### Searching films that contain tellurium for a chosen ionisation energy

To find a crystal with an ionisation energy of 5.650 eV, within 0.050 eV, among 9 films that contain tellurium, we calculate the ionisation energy of the candidates one by one, with PBE in the unnamed code.

Earlier calculations give the band gap of each candidate, as listed below.

| candidate | crystal structure | film | band gap (eV) |
|---|---|---|---|
| SnPbTe2(010) | C2/m | 9.2 Å | 0.6 |
| Zn6Cd2TeS7(11-20) | – | 8 Å, Te at the surface | 2.2 |
| K2SiPbTe4(010) | C2/m | 8.4 Å | 1.3 |
| Bi2Sb2Te5Se(010) | Cm | 6.4 Å | 0.5 |
| MgCd4Te4S(010) | Cm | 4.6 Å | 2.1 |
| Hg3TeS2(11-20) | P3m1 | 8.8 Å | 0.7 |
| Cd2Hg3Te3Se2(010) | Cm | 6.9 Å | 1.0 |
| Zn2Hg3Te3Se2(11-20) | R3m | 4.5 Å | 1.5 |
| Mg2Cd2TeSe3(11-20) | P3m1 | 6.6 Å | 2.0 |

We are guided by earlier results for films that contain tellurium, in which those with a larger band gap mostly show a higher ionisation energy.

1. The search begins with Cd2Hg3Te3Se2(010), whose ionisation energy turns out to be 5.209 eV.
2. Too low. The next candidate, K2SiPbTe4(010), has a larger band gap of 1.3 eV and gives 4.478 eV.
3. The result for K2SiPbTe4(010) moved away from the target, against the rule of thumb, so the band gap is not all that counts. We continue with the search. Since the value is too low, we pick a candidate with a larger band gap. That is MgCd4Te4S(010), at 2.1 eV, which yields 5.634 eV.

That matches the target of 5.650 eV, so this crystal is the one sought.